### Selection by refractive index from crystals that contain gallium

Target: refractive index of 2.95 (tolerance 0.05). Candidates: 10 crystals that contain gallium. Method: PBE, VASP 6.6.1, one candidate per run. Table: minimum direct gap per candidate, from earlier calculations.

| candidate | minimum direct gap (eV) |
|---|---|
| AlGa5N6 (P31m) | 2.090 |
| Al4GaP5 (I-4m2) | 1.699 |
| ScAlGa2N4 (R3m) | 1.975 |
| ScGaO3 (R32) | 3.701 |
| LaGa2BiO6 (R3) | 3.178 |
| Al2GaN3 (Cmc2_1) | 3.247 |
| GaPO4 (I-4) | 4.857 |
| Al2GaB2N5 (R3m) | 3.405 |
| LaGa2BiO6 (P4/mmm) | 2.719 |
| GaTlF4 (I-4m2) | 4.596 |

Among crystals that contain gallium, a larger minimum direct gap has mostly gone with a lower refractive index in earlier results, and the search uses this. Candidate 1: LaGa2BiO6 (R3), result 2.38. Too low. Next candidate with a smaller minimum direct gap: ScAlGa2N4 (1.975 eV), result 2.88. Fitting a straight line to the last two points gives a minimum direct gap of about 1.807 eV. Al4GaP5, at 1.699 eV, is the nearest match left. It yields 2.93. The result matches 2.95, so this crystal is the one sought. The search ends after three runs.